Data on crystals that contain gallium: selection by band gap

A crystal with a band gap of 1.8 eV, to within 0.1 eV, is to be found among 11 crystals that contain gallium. Each candidate is calculated in turn with r2SCAN+rVV10 in the unnamed code.

Earlier calculations provide the volume per atom of every candidate. The values are shown below.

| candidate | structure | volume per atom (Å³) |
|---|---|---|
| GaN | zinc blende | 11.3 |
| GaAl3N4 | P4/mmm | 8.5 |
| GaN | Cmcm | 11.1 |
| Al2GaN3 | Imm2 | 10.7 |
| GaSb | zinc blende | 28.4 |
| GaN | wurtzite | 11.3 |
| Ga2O3 | C2/m | 10.4 |
| GaS | P6_3/mmc | 21.6 |
| Ga2O3 | P-3m1 | 10.3 |
| Ga2GeO4 | P-42m | 14.1 |
| GaSe | P6_3/mmc | 24.6 |

For crystals that contain gallium, earlier results indicate that the band gap mostly falls as the volume per atom rises. Candidates were therefore chosen on this basis.

The calculation for the first candidate, GaN (zinc blende), yields 2.2 eV.

With the result too high, Ga2GeO4 is taken next, as its volume per atom of 14.1 Å³ is larger. It gives 1.7 eV.

The target 1.8 eV is thereby met, so this crystal was taken as the one looked for.